The lattice parameter c of InAlN2 (Cm) depends on the share of In replaced by B. Target: 5.0599 Å, tolerance 0.0400 Å. Each run is a PBEsol calculation in GPAW. Results can be obtained only for 0, 33.3, 66.7 and 100 %.

Run 1 at 100 % gives 4.5350 Å. The first run used a setting at the end of the range. Its result was too low. Only settings on one side remain. The next run uses 66.7 %. It gives 4.7621 Å.

A linear estimate puts the target near 23 %. The run at 33.3 %, the nearest available, gives 5.0430 Å. The target was 5.0599 Å. This result is within the tolerance, so the search stops.